Which of 10 crystals that contain silicon has a minimum direct gap of 3.947 eV, within 0.200 eV? I calculated the minimum direct gap with r2SCAN in VASP, one candidate at a time. Values of the mean nearest-neighbour distance from earlier calculations are available for all candidates. They are listed here.

| candidate | mean nearest-neighbour distance (Å) |
|---|---|
| SiSn (Pnnm) | 2.468 |
| SiGe3O8 (C2/m) | 1.823 |
| SiGe3 (P2_1/m) | 2.412 |
| HfSiC2 (R3m) | 1.965 |
| HfSiGe4N8 (R3m) | 1.929 |
| SiO2 (I-4m2) | 1.614 |
| Al2Ga2SiO8 (Cm) | 1.793 |
| Cu2SiSeS2 (Imm2) | 2.205 |
| Si13Sn (R3) | 2.365 |
| SiGeO4 (P321) | 1.659 |

For crystals that contain silicon, earlier results indicate that a larger mean nearest-neighbour distance mostly goes with a smaller value of minimum direct gap, and I chose the candidates with this in mind.

My first calculation was for SiGe3O8. The result is 3.114 eV.

The result lies below the target, so the next candidate was SiGeO4, with a smaller mean nearest-neighbour distance of 1.659 Å. Its result is 4.625 eV.

A straight line through the last two results puts the target at a mean nearest-neighbour distance of about 1.733 Å. Of the remaining candidates, Al2Ga2SiO8 comes closest (1.793 Å), and it gives 4.152 eV.

Outcome of the search: no crystal found. Judging from the results and the rule I followed, the mean nearest-neighbour distance of the wanted crystal should lie between 1.793 Å and 1.823 Å, yet no remaining candidate has a value there. Closest result: Al2Ga2SiO8, 4.152 eV.